Among 10 crystals of space group P1, one with an effective hole mass within 0.1 mₑ of 0.5 mₑ is sought. Calculations are performed with PBEsol in CP2K for a single candidate at a time.

The candidates and their band gap, as known from earlier calculations, are given in the table below.

| candidate | band gap (eV) |
|---|---|
| Ta2SbAsO8 | 2.401 |
| Zn2CdHg2PbS6 | 0.587 |
| Cd2SiGeAsP3 | 0.882 |
| ZrSi2GeN4O2 | 3.265 |
| Ba4SiGe3O12 | 3.412 |
| Ba4Si3GeO12 | 3.897 |
| ScAlGa2In4O12 | 1.490 |
| HfSi2Ge2SnN8 | 1.569 |
| LaScTaNbO8 | 3.470 |
| Y2TaNbO8 | 2.647 |

The choice of candidates is guided by earlier results for crystals of space group P1, in which a larger band gap mostly accompanies a larger effective hole mass.

The search begins with Ba4Si3GeO12, which gives 3.1 mₑ. Since the result is too high, the search moves to a smaller band gap. The candidate Zn2CdHg2PbS6, whose band gap is 0.587 eV, gives 0.5 mₑ. This crystal therefore meets the target of 0.5 mₑ, and the search concludes after two runs.